I search 14 crystals of space group P-4m2 for a Debye temperature of 267 K ± 8 K, calculating one candidate after another with SevenNet-0 in SevenNet. For guidance, here is the mean atomic mass of each candidate, known beforehand.

| candidate | mean atomic mass (u) |
|---|---|
| CuBiTe2 | 132 |
| Mg2CuAgAs2 | 62 |
| MgCdO2 | 42 |
| Al2SbAs | 63 |
| Zn2SO | 45 |
| MgCdSe2 | 74 |
| MgCdTe2 | 98 |
| FeCo3Ni3Pd | 64 |
| MgCdS2 | 50 |
| Ti2NiPtGe2 | 82 |
| MgBe8CdCu2 | 28 |
| TaCo3Ru3Mo | 95 |
| Ga2SbAs | 84 |
| In2AsP | 84 |

Among crystals of space group P-4m2, a higher mean atomic mass has mostly gone with a lower Debye temperature in earlier results. This guides which candidate I try next. The search begins with CuBiTe2, with a Debye temperature of 87 K. That is too low, so I turn to a crystal with a lower mean atomic mass: Ti2NiPtGe2, at 82 u. It gives 230 K. The result is below the target. Next is MgCdSe2, whose mean atomic mass is lower at 74 u. It gives 210 K. The run for MgCdSe2 goes against the tendency. Other factors besides the mean atomic mass matter. Since the value falls short, I move to a lower mean atomic mass and choose Mg2CuAgAs2 (62 u). The result is 186 K. The result of Mg2CuAgAs2 moved away from the target, against the rule of thumb, so the mean atomic mass is not all that counts. Since the value falls short, I move to a lower mean atomic mass and choose MgCdO2 (42 u). The result is 343 K. Fitting a straight line to the last two results gives a mean atomic mass of about 52 u. The nearest candidate left is MgCdS2, at 50 u, which gives 268 K. This crystal fits the requirement. Search complete.